# Among crystals of 5 elements: finding a crystal with a given Young's modulus

The question was which of 14 crystals of 5 elements had a Young's modulus of 48.34 GPa, within 1.00 GPa. We calculated the Young's modulus one candidate at a time, with Stillinger-Weber in LAMMPS. The table shows the volume per atom of the candidates, as found in earlier calculations.

```
candidate	structure	volume per atom (Å³)
ZnCd6Hg3Te8Se2	C2	32.0
Zn2Hg2Te2SeS	P3m1	27.4
Cd10Hg2Te10SeS	P1	32.5
ZnCdHg2Te2S2	P3m1	27.8
Zn3Cd3Te2Se3S	Cm	26.5
Zn4Cd6Te3SeS6	P1	25.4
Zn2Cd2TeSe2S	P3	25.8
Cd4Hg4Te6SeS	Pmm2	31.8
Zn5CdTeSeS4	Cm	22.6
Zn2Cd2HgSe4S	Cm	25.1
Zn2Cd2TeSe2S	P31m	25.8
Zn2Hg4Te3Se2S	Pm	28.3
Zn3Cd5Te2Se2S4	Cm	25.7
Zn2Cd2TeSeS2	Fmm2	25.1
```

Among crystals of 5 elements, a larger volume per atom had mostly gone with a lower Young's modulus in earlier results. We used this to choose.

First came ZnCdHg2Te2S2. Its Young's modulus was 56.32 GPa. The result was above the target. We chose Cd4Hg4Te6SeS, whose volume per atom was larger at 31.8 Å³. It gave 48.14 GPa. This crystal met the target of 48.34 GPa. The search ended.